For V3Co2RuSi3 (Imm2), the density depends on the biaxial strain in the (001) plane. The aim is a density of 6.140 g/cm³, within 0.010 g/cm³. We calculate it with PBEsol in VASP. Runs are possible at -2.4, -1.2, 0, +1.2 and +2.4 %, and at no other setting.

The search starts at 0 %, which gives 6.074 g/cm³. So far the result is too low. It is known that stretching a crystal usually lowers its density. The search therefore moves to -2.4 %. The value there is 6.211 g/cm³.

A linear estimate from the last two results points to about -1.2 %. We take the closest setting, -1.2 %, and obtain 6.144 g/cm³. The target of 6.140 g/cm³ is thus met. The search required three runs.